For SnS2 (CdI2 type), the pressure is varied until the calculated Poisson's ratio equals 0.2479 within 0.0020. All runs use PBE+D3(BJ) in Quantum ESPRESSO. Calculations are available only at the settings 0, 0.5, 1 and 1.5 GPa.

At 0 GPa, the first calculation yields 0.2352. The result of the first run, made at an end of the range, is too low. Only settings on one side are left, and 1 GPa comes next, giving 0.2520. The target lies between the results at 0 GPa and 1 GPa, so the next run is made at 0.5 GPa, between the two. It gives 0.2444. No available setting meets the tolerance. The settings 0.5 GPa and 1 GPa are neighbours, and the target of 0.2479 lies between their results, but neither result is close enough. The closer of the two is 0.5 GPa, with 0.2444. A straight line between the two results reaches the target at about 0.73 GPa.

For reference, the runs described above are given below in the order in which they were made.

| pressure (GPa) | Poisson's ratio |
|---|---|
| 0 | 0.2352 |
| 1 | 0.2520 |
| 0.5 | 0.2444 |